### Locating the pressure at which NbVS4 (Cmmm) attains a given volume per atom

We sought the pressure at which the volume per atom of NbVS4 (Cmmm) reaches 17.91 Å³ to within 0.05 Å³, using LDA calculations in SIESTA. Runs are available at 0, 2, 4 and 8 GPa and at no other settings.

The search started at 4 GPa, where the value obtained was 17.40 Å³. The value obtained so far was too low. Since pressure lowers the volume per atom, the next run used 2 GPa, which gave 17.66 Å³. A straight line through the last two points reaches the target at about 0.1 GPa. The nearest available setting is 0 GPa, which gave 17.93 Å³. The result is within the tolerance, and no further runs were needed. In total the search took three runs.